Tuning the volume per atom of Zn2Au (I4/mmm) through the strain along [110] under uniaxial stress

The aim is to find the strain along [110] under uniaxial stress at which Zn2Au (I4/mmm) has a volume per atom of 15.09 Å³, to within 0.01 Å³. Each run uses PBEsol in VASP. The accessible settings are limited to 0, +0.75, +1.5 and +2.25 %.

A first calculation at 0 % yields 14.97 Å³. It is established that stretching a crystal usually gives it more volume. With the value so far too low, the search continues at +1.5 %. The result is 15.06 Å³. A straight line through the last two runs reaches the target at about +2.00 %. The nearest available setting is +2.25 %, which gives 15.09 Å³. The target was 15.09 Å³. This result is within the tolerance, so no further run is needed.